We have 13 crystals that contain aluminium and want one with a density of 9.3 g/cm³, allowing 0.2 g/cm³. Calculations with PET-OMAD-S in UPET 0.3.1 are made for one candidate at a time. We start from the mean atomic mass of the candidates, known in advance and given in the following table.

```json
[
  {"candidate": "AlIn4As5", "structure": "Cm", "mean atomic mass (u)": 86.09},
  {"candidate": "YAl2GaN4", "structure": "I4/mmm", "mean atomic mass (u)": 33.58},
  {"candidate": "Al3GaIn2N6", "structure": "P31m", "mean atomic mass (u)": 38.70},
  {"candidate": "MgAl2Cu", "structure": "Cmcm", "mean atomic mass (u)": 35.45},
  {"candidate": "AlIn3As4", "structure": "P-4m2", "mean atomic mass (u)": 83.89},
  {"candidate": "Al3B3PN5", "structure": "Amm2", "mean atomic mass (u)": 17.87},
  {"candidate": "MgAlIn3CdS8", "structure": "R3m", "mean atomic mass (u)": 54.62},
  {"candidate": "AlGa3P4", "structure": "R3m", "mean atomic mass (u)": 45.01},
  {"candidate": "LuAlGaInO6", "structure": "Cm", "mean atomic mass (u)": 48.25},
  {"candidate": "YAlN2", "structure": "Cm", "mean atomic mass (u)": 35.98},
  {"candidate": "AlWAsC", "structure": "P3m1", "mean atomic mass (u)": 74.44},
  {"candidate": "AlIn2N3", "structure": "P-3m1", "mean atomic mass (u)": 49.77},
  {"candidate": "Al5W3", "structure": "P4/mmm", "mean atomic mass (u)": 85.80}
]
```

To choose the next candidate, we use a trend seen in earlier results for crystals that contain aluminium: where the mean atomic mass is higher, the density is mostly higher as well.

1. The search opens with MgAlIn3CdS8. Its density is 4.2 g/cm³.
2. Since we are below the target, we choose a crystal with a higher mean atomic mass. Al5W3, at 85.80 u, gives 9.4 g/cm³.

This value is within the tolerance, so this crystal is the one we wanted.